## How the pressure sets the mean nearest-neighbour distance of Ba2AuSbS4 (Pmmm)

The task: find the pressure at which Ba2AuSbS4 (Pmmm) has a mean nearest-neighbour distance of 2.734 Å, give or take 0.001 Å. Calculations with PBEsol, run in VASP, will answer it. In this tutorial, the only settings we can run are 0, 0.5, 1 and 1.5 GPa.

To begin, a run at 0 GPa yields 2.731 Å. The first run already used a setting at the end of the range, and its value came out too low. That leaves only the settings on one side of it, so the next run uses 1 GPa. It gives 2.738 Å. A straight line through the last two runs reaches the target at about 0.43 GPa. The nearest available setting is 0.5 GPa, which gives 2.734 Å. That is within the tolerance of the target, so the search is finished.